# A wanted band gap within a set of crystals that contain arsenic

Among 10 crystals that contain arsenic, we look for a band gap of 2.11 eV, within 0.08 eV. The band gap of each candidate is calculated in turn, with HSE06 in VASP. Keep in mind that the structures were not relaxed with the same method: the relaxation was done with r2SCAN. We do know one thing in advance: the mean atomic mass of each candidate, listed below.

```
candidate     structure  mean atomic mass (u)
In6As5N            P31m                    90
Al2In3AsP4          R3m                    60
AlB2AsP2          I-4m2                    31
Sb2As2Te3Se3         Pm                   101
In6Sb5As           P3m1                   114
Al4GaSb3As2          Cm                    69
Nb3AsP2              C2                    69
Al5AsP4            Imm2                    33
Ga2In4AsP5           Cm                    69
Ga3AlAs4          P-43m                    67
```

Earlier results for crystals that contain arsenic suggest a trend: a higher mean atomic mass usually comes with a smaller band gap. The choice of candidates follows this trend.

The first candidate is Ga3AlAs4, and its band gap comes out as 1.69 eV.

That is too low, so we turn to a crystal with a lower mean atomic mass: Al2In3AsP4, with 60 u. It gives 2.02 eV.

To bring the result up, we pick a crystal with a lower mean atomic mass, namely Al5AsP4 at 33 u. The calculation gives 2.14 eV.

This result agrees with 2.11 eV within the tolerance, and the search ends with this crystal after three runs.